Screening of crystals that contain oxygen for a target band gap

Which of 9 crystals that contain oxygen has a band gap of 2.3 eV, within 0.1 eV, is examined here with PBE in Quantum ESPRESSO 7.5, the band gap being calculated for one candidate at a time.

The formation energy of each candidate, known from earlier calculations, is listed in the following table.

\begin{tabular}{lrr}
\hline
candidate & structure & formation energy (eV/atom) \\
\hline
WMoO6 & Cmcm & -2.03 \\
LaScCu2O4 & C2/m & -2.29 \\
Li3Co2SbO6 & C2/m & -1.42 \\
BaZrAl2O6 & I-42m & -2.86 \\
ScGaO3 & R32 & -2.60 \\
Al2GaInSiO8 & Cm & -2.30 \\
Ba2SrSn4PbO12 & I4/mmm & -1.92 \\
Ba2SrPbO & P4/mmm & -1.39 \\
Ca2Ir2S5O & Amm2 & -1.03 \\
\hline
\end{tabular}

For crystals that contain oxygen, it is known from earlier results that the band gap is mostly smaller where the formation energy is higher. This relation served as a guide in the search.

A value of 3.0 eV is found for the first candidate, BaZrAl2O6. This result is too high, so a crystal with a higher formation energy is taken next: ScGaO3, with a formation energy of -2.60 eV/atom. It gives 3.7 eV. The value for ScGaO3 does not follow the rule of thumb and lies further from the target. Other factors besides the formation energy must therefore play a role, and the search goes on. To lower the result, a crystal with a higher formation energy is selected: WMoO6 (-2.03 eV/atom). Its calculation yields 0.2 eV. A straight-line estimate through the latest two results gives a formation energy of about -2.37 eV/atom. Of the candidates not yet calculated, Al2GaInSiO8 lies nearest, at -2.30 eV/atom, and yields 2.2 eV. This crystal is therefore the one that was sought, and the search was concluded after four runs.